At which pressure does the basal-plane lattice thermal conductivity at 300 K of CdZnS2 (P-4m2) reach 14.01 W/(m K), within 0.08 W/(m K)? Calculations with PET-MAD-S 1.6+D3(BJ) in UPET answer this. We can compute the crystal only at 0, 0.5, 1 and 2 GPa.

Starting at 0 GPa, we get 14.30 W/(m K).

The search starts at an extreme setting, and the value there is too high. That leaves only one direction to go. Setting 1 GPa comes next and yields 13.67 W/(m K).

Fitting a straight line to the last two runs, we expect the target at about 0.46 GPa. The run at 0.5 GPa, the nearest setting, returns 14.05 W/(m K).

That is within the tolerance, so the search stops here.

The following table collects each calculation from the text, in the sequence in which it ran.

| pressure (GPa) | basal-plane lattice thermal conductivity at 300 K (W/(m K)) |
|---|---|
| 0 | 14.30 |
| 1 | 13.67 |
| 0.5 | 14.05 |